Which biaxial strain in its plane gives InS (single layer) the wanted film height

Using UPET 0.3.1 with PET-OMat-S, we vary the biaxial strain in its plane for InS (single layer) until its film height comes to 5.172 Å, within 0.006 Å. Runs are possible only at -1.5, -0.75, 0, +0.75 and +1.5 %, so the answer is limited to these settings.

Starting from +0.75 %, the calculation returns 5.141 Å. Too low, but a single run does not tell us the direction. At −0.75 % the result is 5.205 Å. The straight line through the last two results meets the target at roughly +0.02 %. Running at the nearest setting, 0 %, gives 5.173 Å. That meets the target of 5.172 Å within the tolerance. The search ends after three runs.

Every run described above appears in the following table, in order of execution.

| strain (%) | height (Å) |
|---|---|
| 0.75 | 5.141 |
| −0.75 | 5.205 |
| 0 | 5.173 |